We have 14 crystals of two elements and want the one with a density of 9.44 g/cm³, allowing 0.40 g/cm³. The density is calculated with PBE in ABINIT 10.8.3 for one candidate at a time.

The following table gives the known mean atomic mass for each candidate.

```
candidate,structure,mean atomic mass (u)
PtSi,zinc blende,111.6
Ge3Sn,P3m1,84.1
MgSe,P6_3mc,51.6
LiAg2,P-3m1,74.2
Ti2C,R-3m,35.9
InN,rock salt,64.4
SiSn,R3m,73.4
Ti2Si,R-3m,41.3
W4Mo,I4/m,166.3
WMo,Cmmm,139.9
YZn,CsCl type,77.1
SnO,rock salt,67.4
BaSi2,P6/mmm,64.5
BaS,rock salt,84.7
```

Earlier results tell us something useful here: among crystals of two elements, the density is mostly higher when the mean atomic mass is higher. The choice of candidates follows this trend.

1. Our first run is for LiAg2, which gives 7.25 g/cm³.
2. The value is too low, so we choose BaS, which has a higher mean atomic mass of 84.7 u. The calculation gives 4.19 g/cm³.
3. Unexpectedly, BaS lands further from the target than before. The mean atomic mass alone does not decide the result. We keep searching. Since we are below the target, we move to a higher mean atomic mass and try PtSi, with a mean atomic mass of 111.6 u. This gives 9.23 g/cm³.

That meets the target of 9.44 g/cm³ within the tolerance, so this is the crystal we wanted.